A chosen ionisation energy sought among films with (11-20) faces that contain oxygen

It was to be found which of 8 films with (11-20) faces that contain oxygen reaches an ionisation energy of 6.52 eV, within 0.10 eV. For this, the candidates were calculated one at a time with revTPSS, using VASP. The calculations were done on structures that had previously been relaxed with PBE. From earlier calculations, the following values of band gap are available for the candidates:

| candidate | crystal structure | film | band gap (eV) |
|---|---|---|---|
| Y2Al2SeO5(11-20) | – | 11 Å, Se at the surface | 2.8 |
| LiCoO2(11-20) | P6_3mc | 5.7 Å | 0.2 |
| YAlO3(11-20) | – | 11 Å, O at the surface | 4.2 |
| LaCuO2(11-20) | – | 8 Å, La at the surface | 2.2 |
| LaInCu2O4(11-20) | – | 8 Å, In at the surface | 1.4 |
| CdMoSnO6(11-20) | P312 | 5.3 Å | 2.6 |
| Ba2SO(11-20) | P3m1 | 9.2 Å | 2.4 |
| MgScGaO4(11-20) | R3m | 6.7 Å | 3.2 |

For films with (11-20) faces that contain oxygen, a larger band gap has been found in earlier results to go mostly with a higher ionisation energy. The choice was guided by this.

The first calculation was done for MgScGaO4(11-20) and gave an ionisation energy of 5.84 eV.

Too low a result was obtained, and the next candidate, YAlO3(11-20), was picked for its larger band gap of 4.2 eV. Its result is 6.46 eV.

The tolerance is met, so this is the crystal that was being looked for.